This section describes a search for the pressure that brings the volume per atom of NbC (rock salt) to 11.313 Å³, within 0.010 Å³. All runs use CHGNet 0.3.0 in the chgnet package. The set of admissible settings is restricted to 0, 1.5, 3 and 4.5 GPa.

The first run, at 4.5 GPa, gives 11.296 Å³.

At this stage the result is too low. It is known that pressure lowers the volume per atom. The search therefore moves to 3 GPa, where the calculated value is 11.344 Å³.

The target of 11.313 Å³ lies between the results for 3 GPa and 4.5 GPa, which are neighbouring settings, but neither result is within the tolerance. The closer of the two is 4.5 GPa, with 11.296 Å³. Linear interpolation between the two results places the target at about 4.0 GPa.